The volume per atom of CaCu2O3 (Pmmn) as a function of the biaxial strain in the (001) plane

Calculations with the unnamed code, using HSE06, are employed to determine the biaxial strain in the (001) plane at which the volume per atom of CaCu2O3 (Pmmn) equals 12.49 Å³ to within 0.01 Å³. Calculations are, however, available only at -1, -0.5, 0, +0.5 and +1 %, so the answer must be drawn from these settings alone.

At -0.5 %, the calculation yields 12.32 Å³. It is known that stretching a crystal usually gives it more volume. As the result obtained so far is too low, the search moves accordingly to 0 %, where the value is 12.37 Å³. On a linear estimate, the target should be met at approximately +1.20 %. The closest setting on offer is +1 %, and there the result is 12.49 Å³. This falls within the tolerance, and the search concludes after three runs.